The aim is to find the biaxial strain in the (100) plane that brings the density of La2ScAlO6 (C2/m) to 6.224 g/cm³, to within 0.020 g/cm³. Calculations use r2SCAN in VASP. Only the settings -1.5, 0, +1.5 and +3 % are available for runs.

Starting at 0 %, the calculation yields 6.128 g/cm³.

Next comes -1.5 %, chosen because stretching a crystal usually lowers its density and the value so far is too low. This run gives 6.237 g/cm³.

That is close enough to the target of 6.224 g/cm³, and the search stops here.

Exactly 6.224 g/cm³ should lie near -1.32 %, by interpolation between the runs.